We looked for the share of La replaced by Lu at which La3YO6 (Pm) has a lattice parameter c of 6.4474 Å, to within 0.0200 Å, using PBEsol in the unnamed code. Calculations could be set up at 0, 33.3, 66.7 and 100 % and at no other settings.

The search began at 100 %. The result was 6.1946 Å. After the first run at the end of the range gave too low a value, the only settings left were on one side of it. We ran 33.3 % next. The result was 6.5869 Å. A straight line through the last two runs reached the target at about 57 %. The nearest available setting was 66.7 %, which gave 6.4505 Å. It lay within the tolerance, and the search stopped there.